# Progress report: searching crystals that contain chromium for a given maximum zone-centre phonon frequency without LO shift

The question is which of 10 crystals that contain chromium has a maximum zone-centre phonon frequency without LO shift of 451 cm⁻¹, within 20 cm⁻¹. I answer it by calculating the candidates one after another with SevenNet-0 in SevenNet 0.13.0.

The table below gives the mean nearest-neighbour distance of each candidate, as known from earlier calculations.

| candidate | structure | mean nearest-neighbour distance (Å) |
|---|---|---|
| CrFeO3 | R3c | 1.98 |
| Ti5Cr2N7 | C2/m | 2.04 |
| CrW2O9 | Cmmm | 1.89 |
| Nb2CrWN4 | P-3m1 | 2.18 |
| NbCrS2O10 | P4 | 1.58 |
| Cr5W2 | C2/m | 2.49 |
| BaCrSb2 | I4/mmm | 2.99 |
| VCr2N3 | P-6m2 | 2.05 |
| CrWMo2N4 | P-3m1 | 2.14 |
| Cr2Mo4CN5 | P3m1 | 2.13 |

Among crystals that contain chromium, earlier results show that a larger mean nearest-neighbour distance mostly goes with a lower maximum zone-centre phonon frequency without LO shift. I let this guide which candidate to try. Starting with Cr2Mo4CN5, I get 607 cm⁻¹ for the maximum zone-centre phonon frequency without LO shift. Above target, so the next candidate is Nb2CrWN4, with a larger mean nearest-neighbour distance of 2.18 Å. It gives 444 cm⁻¹. This is the crystal I was looking for, so the search ends after two runs.